The aim is to determine the strain along [001] under uniaxial stress for which Ti2PdPtSi2 (Pmn2_1) attains a mean nearest-neighbour distance of 2.4774 Å, within a tolerance of 0.0020 Å. The calculations are carried out in UPET with PET-OMat-S. Calculations are available only at the following settings: -2.4, -1.2, 0, +1.2 and +2.4 %.

Starting at 0 %, the value obtained is 2.4922 Å. So far the result is too high. It is known that stretching a crystal usually moves its atoms apart. The search therefore moves to -2.4 %, which yields 2.4617 Å. A linear estimate based on the last two results places the target near -1.2 %. The closest setting that can be used is -1.2 %, and it yields 2.4769 Å. With this result inside the tolerance, the search is complete after three runs.